## Screening of crystals of space group Pm-3m for a given bulk modulus

Calculations with SevenNet-0 in SevenNet are made for one candidate at a time to find which of 11 crystals of space group Pm-3m has a bulk modulus of 280.58 GPa to within 10.00 GPa.

The candidates and their mean nearest-neighbour distances, as obtained in earlier calculations, are listed here.

```
candidate    mean nearest-neighbour distance (Å)
Zr3CrN4                                     2.27
Pd3PtSi8                                    2.52
TaNb3C4                                     2.25
HfTa3C4                                     2.26
Mn4Co8PbSb3                                 2.58
MnSn3Te4                                    3.15
Ca3ZnS4                                     2.80
TiPd3Si8                                    2.50
Li3IrN                                      2.09
Bi                                          3.28
CoPd3Si8                                    2.36
```

Guiding rule, from earlier results for crystals of space group Pm-3m: the mean nearest-neighbour distance and the bulk modulus mostly move in opposite directions, so a larger mean nearest-neighbour distance points to a lower bulk modulus.

1. TaNb3C4 is calculated first and gives 303.20 GPa.
2. The result is too high. CoPd3Si8, with a larger mean nearest-neighbour distance (2.36 Å), follows and gives 126.95 GPa.
3. Linear estimate from the last two points: mean nearest-neighbour distance about 2.26 Å. The closest remaining candidate is HfTa3C4, at 2.26 Å, which yields 317.51 GPa.
4. A straight line through the last two results puts the target at a mean nearest-neighbour distance of about 2.28 Å. Of the remaining candidates, Zr3CrN4 (2.27 Å) is nearest. It gives 282.68 GPa.

This crystal meets the target, and no further candidates need to be checked.